I searched for the share of In replaced by Ga at which the volume per atom of In2CdS4 (Ama2) is 23.0 Å³, give or take 0.2 Å³, using PET-MAD-S 1.6 in UPET. Only 0, 25, 50, 75 and 100 % are available as settings for these runs.

At 75 %, the first result was 23.8 Å³. The value was above the target, so I added a run at 25 % to see the direction. That gave 25.3 Å³. That went the wrong way, so I tried 100 %, on the other side. It gave 23.0 Å³. That meets the target: at 100 %, the value is 23.0 Å³. It took three runs.